Task: find the pressure at which the lattice parameter a of ReSnSeS3 (P3m1) reaches 3.6178 Å, within 0.0010 Å. Each trial is an rVV10 calculation in the unnamed code. For this exercise, the available settings are limited to 0, 0.5, 1 and 1.5 GPa.

At 0 GPa, the first run gives 3.6247 Å. So far the result is too high, and it is known that pressure usually shortens the lattice parameters. The search therefore continues with 1 GPa and obtains 3.6104 Å. A straight line through the last two runs reaches the target at about 0.48 GPa. The nearest available setting is 0.5 GPa, which gives 3.6174 Å. That is close enough to 3.6178 Å to lie within the tolerance, so the search stops after three runs.